For Sc2TeS2 (Immm), the biaxial strain in the (100) plane giving a phonon-limited electron mobility at 300 K in the strained plane of 45.7 cm²/(V s) (within 1.0 cm²/(V s)) is determined by a series of r2SCAN runs in VASP. The mobility also draws on other calculations: HSE06 bands from VASP, and GGA electron–phonon couplings from Quantum ESPRESSO. No settings other than 0, +1.5, +3 and +4.5 % were considered in the runs.

Starting at +1.5 %, a value of 55.5 cm²/(V s) is obtained.

Too high a value is obtained, so a second run is made at +3 % to establish the direction. The result is 46.2 cm²/(V s). The target of 45.7 cm²/(V s) is met within the tolerance, and the search is stopped.